Using PBE in SIESTA 5.4.2, we look for the strain along [0001] under uniaxial stress that brings the effective hole mass of AlGa2In3N6 (P31m) to 0.220 mₑ, within 0.006 mₑ. Structures were not relaxed in these runs but taken from a prior relaxation with PBEsol. Only the settings -3, -1.5, 0, +1.5 and +3 % are available for runs.

Starting at 0 %, the result is 0.285 mₑ. The value is too high, but one run alone does not tell us which way to move. A second run at +3 % gives 0.218 mₑ. That is close enough to the target of 0.220 mₑ, and the search stops after two runs. Between the runs, the value would be exactly 0.220 mₑ at about +2.91 %, by interpolation.